Goal: find, among 13 crystals of space group P3m1, a crystal whose minimum direct gap is 5.742 eV give or take 0.100 eV. Method: PBE, code: VASP, one crystal per run.

The following table collects the formation energy of the candidates from earlier calculations.

```
candidate,formation energy (eV/atom)
MgZn2Se3,-0.88
Zn3Te2Se,-0.52
Ga3InAsP3,-0.32
ZnHgSeS,-0.41
Al7InN8,-1.19
Ga6AsP5,-0.39
Si3SnO8,-2.34
Zn6TeSe5,-0.65
NaBiTe2,-0.41
AlGa4AsN6,-0.33
RbKGeF6,-2.74
Cd2PbSeS2,-0.52
Si2GePbO8,-1.80
```

For crystals of space group P3m1, earlier results show a minimum direct gap that is mostly smaller where the formation energy is higher. We let this guide which candidate to try.

1. We begin with Zn6TeSe5 and obtain 0.380 eV.
2. That is too low, so next we take a crystal with a lower formation energy: RbKGeF6, whose formation energy is -2.74 eV/atom. It gives 5.782 eV.

The result lies within the tolerance, so this crystal is the one we wanted.